We want the density of CoNiO3 (R-3) to come to 6.450 g/cm³, within 0.020 g/cm³, by changing the biaxial strain in the (0001) plane. Calculations with PBEsol in VASP show when it does. Only the settings -4.5, -3, -1.5 and 0 % are available for runs.

At -3 %, the first result is 6.596 g/cm³. Because stretching a crystal usually lowers its density, a value that is too high points to 0 %. That run gives 6.409 g/cm³.

The results at -3 % and 0 % bracket the target. A run at -1.5 %, between the two, gives 6.500 g/cm³. No setting hits the target. The neighbours -1.5 % and 0 % give results on either side of 6.450 g/cm³, but neither is within the tolerance. The closer one is 0 %, with 6.409 g/cm³. A straight line between the two reaches 6.450 g/cm³ at about -0.7 %.